Which of these 11 crystals that contain arsenic has a minimum direct gap of 4.91 eV, within 0.08 eV? I calculate the minimum direct gap one candidate at a time, with HSE06 in the unnamed code. The geometries come from an earlier PBE relaxation. I already have the mean atomic mass for each candidate. It is listed here:

<table>
<tr><th>candidate</th><th>structure</th><th>mean atomic mass (u)</th></tr>
<tr><td>Ca4As2O</td><td>I4/mmm</td><td>47</td></tr>
<tr><td>Al2SbAs</td><td>P3m1</td><td>63</td></tr>
<tr><td>Mg4As2O9</td><td>P-3c1</td><td>26</td></tr>
<tr><td>GaAgAsCl</td><td>I2_12_12_1</td><td>72</td></tr>
<tr><td>AlGa5As6</td><td>R3</td><td>69</td></tr>
<tr><td>Al6As5P</td><td>P31m</td><td>47</td></tr>
<tr><td>Rb2As3</td><td>Fmmm</td><td>79</td></tr>
<tr><td>GaInAs2</td><td>R3m</td><td>84</td></tr>
<tr><td>Al2AsP</td><td>P3m1</td><td>40</td></tr>
<tr><td>Ga2AsP</td><td>R3m</td><td>61</td></tr>
<tr><td>YCd4AsO4</td><td>P4/mmm</td><td>68</td></tr>
</table>

Earlier results for crystals that contain arsenic show that those with a higher mean atomic mass mostly have a smaller minimum direct gap. I use this to choose candidates. I begin with Rb2As3 and get a minimum direct gap of 0.93 eV. That is below the target. Next is Mg4As2O9, with a lower mean atomic mass of 26 u. Result: 4.94 eV. So this is the one, and I stop here.